Find the pressure at which Ti3Co3SiGe2 (P-6) has a lattice parameter c of 3.74 Å, within 0.01 Å. The runs use PET-OMAD-S in UPET. Runs are possible only at 0, 4, 8 and 12 GPa.

At 12 GPa, the first run gives 3.66 Å. With the value too low and given that pressure usually shortens the lattice parameters, the search moves to 8 GPa. Result: 3.69 Å. Drawing a straight line through the last two points puts the target near 1.3 GPa. We run the nearest setting, 0 GPa, and get 3.74 Å. Close enough to 3.74 Å, within the tolerance. Done.